Using VASP with PBE, runs at several values of the strain along [001] under uniaxial stress are made until the mean nearest-neighbour distance of SiC (zinc blende) is within 0.001 Å of 1.893 Å. Runs are available only at the following settings: -1, 0, +1 and +2 %.

The first calculation is done at +1 % and comes out at 1.900 Å.

At this point the value is too high. We know that stretching a crystal usually moves its atoms apart. Following that, the next choice is -1 %, and the result is 1.893 Å.

That is within the tolerance of the target, so the search ends after two runs in total.